This section searches 8 crystals of space group P-3m1 for one with a band gap of 1.19 eV, within 0.09 eV, calculating one candidate at a time with r2SCAN in Quantum ESPRESSO 7.5. The crystal structures were relaxed with r2SCAN+D3(BJ) before these calculations.

For each candidate, the table gives the known mean atomic mass.

<table>
<tr><th>candidate</th><th>mean atomic mass (u)</th></tr>
<tr><td>YBr</td><td>84</td></tr>
<tr><td>SiH</td><td>15</td></tr>
<tr><td>MgH2O2</td><td>12</td></tr>
<tr><td>YI</td><td>108</td></tr>
<tr><td>YCl</td><td>62</td></tr>
<tr><td>ZrTi2S6</td><td>42</td></tr>
<tr><td>ReMoS4</td><td>68</td></tr>
<tr><td>ZrTiS4</td><td>45</td></tr>
</table>

Among crystals of space group P-3m1, a higher mean atomic mass has mostly gone with a smaller band gap in earlier results, and the search uses this as a guide. Starting with YCl, the calculation gives 0.00 eV. Since the result is too low, the next candidate has a lower mean atomic mass. ZrTi2S6, with 42 u, gives 0.43 eV. For SiH, chosen for its lower mean atomic mass of 15 u after a result that was too low, the calculation gives 2.19 eV. No untried candidate has a mean atomic mass between 15 u and 42 u, which is where the results and the search rule place the wanted crystal. The search therefore stops here. Of the crystals computed, ZrTi2S6 came closest, with 0.43 eV.